### Finding the thickness of a film with (001) faces at which LiScO2 (P4_12_12) reaches the wanted mean nearest-neighbour distance

At which thickness of a film with (001) faces does the mean nearest-neighbour distance of LiScO2 (P4_12_12) come to 1.9250 Å, within 0.0010 Å? We answer this with PBEsol calculations in VASP 6.6.1. The available settings are limited to 4.9, 6.6, 8.2 and 9.9 Å.

At 4.9 Å, the first run gives 1.8959 Å.

Result of the first run: too low, at the end of the range of settings. The search therefore continues on the one remaining side, with 6.6 Å, which gives 1.9027 Å.

The change went the right way but not far enough. Moving on to 8.2 Å gives 1.9182 Å.

The step helped but fell short, so we go further, to 9.9 Å, which gives 1.9243 Å.

The result meets the target of 1.9250 Å within tolerance, and the search is complete.

All runs described above, in the order made:

| thickness (Å) | mean nearest-neighbour distance (Å) |
|---|---|
| 4.9 | 1.8959 |
| 6.6 | 1.9027 |
| 8.2 | 1.9182 |
| 9.9 | 1.9243 |